Runs with r2SCAN in the unnamed code search for the share of C replaced by Si that brings the density of Nb2CO (Imm2) to 7.849 g/cm³, within 0.050 g/cm³. Runs are possible only at 0, 33.3, 66.7 and 100 %.

A first calculation at 100 % returns 6.891 g/cm³. Already at an end of the range, the first run gave a value that is too low. That leaves settings on one side only. Next is 66.7 %, which gives 7.163 g/cm³.

Going the same way, the search continues at 33.3 %. Result: 7.460 g/cm³. That step moved toward the target, not far enough. A run at 0 % yields 7.872 g/cm³. Close enough to 7.849 g/cm³. The search stops after four runs.

Listed here in chronological order are all the runs just described.

| share replaced (%) | density (g/cm³) |
|---|---|
| 100 | 6.891 |
| 66.7 | 7.163 |
| 33.3 | 7.460 |
| 0 | 7.872 |